The task is to pick out, from 15 silicon-doped crystals that contain nitrogen, a crystal whose change in volume per atom is 4.411 % within 0.200 %. Each candidate is calculated in turn with SevenNet-l3i5, using SevenNet.

Earlier calculations give the distance to the site's neighbours for every candidate, as follows:

| candidate | crystal structure | defect | mean distance to neighbours (Å) |
|---|---|---|---|
| HfNb2CN2 | P-3m1 | Si-doped, cell of 24 atoms | 2.478 |
| Sc3InN4 | C2/m | Si-doped, cell of 32 atoms | 2.072 |
| Y2CN2O2 | P6_3/mmc | Si-doped, cell of 42 atoms | 1.580 |
| Cu3NF3 | Pm-3m | Si-doped, cell of 28 atoms | 2.264 |
| Al2PN | P3m1 | Si-doped, cell of 36 atoms | 2.442 |
| Ga2InN3 | P3m1 | Si-doped, cell of 36 atoms | 1.809 |
| TaBiSN2 | P-6m2 | Si-doped, cell of 30 atoms | 1.744 |
| Al3GaIn2N6 | P31m | Si-doped, cell of 36 atoms | 1.826 |
| Al5GaN6 | R3 | Si-doped, cell of 48 atoms | 1.785 |
| YSc4N5 | R-3m | Si-doped, cell of 30 atoms | 2.568 |
| ZnGeN2 | R3m | Si-doped, −0.8% biaxial strain in the (0001) plane, cell of 28 atoms | 2.257 |
| AlBN2 | Pmc2_1 | Si-doped, cell of 64 atoms | 1.757 |
| AlIn5N6 | P3m1 | Si-doped, cell of 36 atoms | 2.450 |
| BaHfN2 | P4/nmm | Si-doped, cell of 32 atoms | 2.591 |
| InAlN2 | P3m1 | Si-doped, cell of 32 atoms | 1.845 |

In earlier results for silicon-doped crystals that contain nitrogen, the ones with a larger distance to the site's neighbours were mostly also the ones with a larger change in volume per atom, and that guided the order of the search.

The first calculation, for Si-doped Y2CN2O2, gave 2.083 %. The result lies below the target. The next candidate was Si-doped Al3GaIn2N6, with a larger distance to the site's neighbours of 1.826 Å, and it gave −0.522 %. The result for Si-doped Al3GaIn2N6 did not follow the rule of thumb and moved away from the target. The distance to the site's neighbours is clearly not the only thing that matters, so I kept going. Since the result is below the target, I moved to a larger distance to the site's neighbours and took Si-doped BaHfN2 (2.591 Å), which gave 5.720 %. A linear estimate from the last two results points to a distance to the site's neighbours of about 2.431 Å. I took Si-doped Al2PN, the nearest of those left with 2.442 Å, and got 4.429 %. That matches the target of 4.411 % within the tolerance, so this is the crystal I was looking for. It took four runs to find it.